Runs with PET-OMAD-S in UPET search for the biaxial strain in the (0001) plane that brings the volume per atom of MgZn4O5 (R3m) to 11.527 Å³, within 0.020 Å³. The available settings are -2.25, -1.5, -0.75 and 0 %, and nothing in between can be run.

Starting at 0 % yields 11.822 Å³. Because stretching a crystal usually gives it more volume, a value that is too high calls for a move toward -0.75 %. There the result is 11.720 Å³. The last two results, joined by a straight line, point to about -2.17 %. At -2.25 %, the closest setting, the value is 11.516 Å³. This lies within the tolerance. Done in three runs.